**Tuning the mean nearest-neighbour distance of Si6Ge7Pb2C (P3m1) by pressure**

We search for the pressure that brings the mean nearest-neighbour distance of Si6Ge7Pb2C (P3m1) to 2.343 Å ± 0.001 Å, using r2SCAN in the unnamed code. No settings other than 0, 0.5, 1 and 1.5 GPa can be run.

We start at 0 GPa and obtain 2.357 Å. The search moves to 1 GPa, because the value is too high and pressure usually brings the atoms closer together. The result there is 2.347 Å. A straight line through the two latest results crosses the target at roughly 1.40 GPa. With 1.5 GPa as the nearest available setting, the run gives 2.343 Å. The tolerance is met, and the search concludes.